Finding the pressure that gives PdSb (NiAs type) its target lattice parameter a

We want the pressure at which the lattice parameter a of PdSb (NiAs type) comes to 4.072 Å, give or take 0.002 Å, and we are finding it with PET-OMAD-S in UPET 0.3.1. Only 0, 1, 2 and 4 GPa are open to us as settings for the runs.

Starting from 2 GPa, we get 4.060 Å. So far the result is too low. Since pressure usually shortens the lattice parameters, we moved to 1 GPa next, and that gave 4.073 Å. This is close enough to the target of 4.072 Å, and we stop after two runs.